### CsI (rock salt): finding the biaxial strain in the (001) plane that gives the wanted strain normal to the plane

Goal: a strain normal to the plane of -0.70 % for CsI (rock salt), within 0.10 %, by adjusting the biaxial strain in the (001) plane. Calculations: MACE-MPA-0, MACE. I have -3, -1.5, +1.5 and +3 % to choose from when setting up runs, and nothing in between.

First run: -3 %, result 1.42 %. The result so far is too high. Since a crystal that is stretched in a plane usually gets thinner across it, I moved to -1.5 %, which gives 0.71 %. The linear estimate from the last two points is about +1.5 %. I ran the closest available setting, +1.5 %, and got -0.68 %. That is close enough to -0.70 %, so I ended the search here.

For reference, I have collected all of these runs below in the order I ran them.

| strain (%) | normal strain (%) |
|---|---|
| -3 | 1.42 |
| -1.5 | 0.71 |
| 1.5 | -0.68 |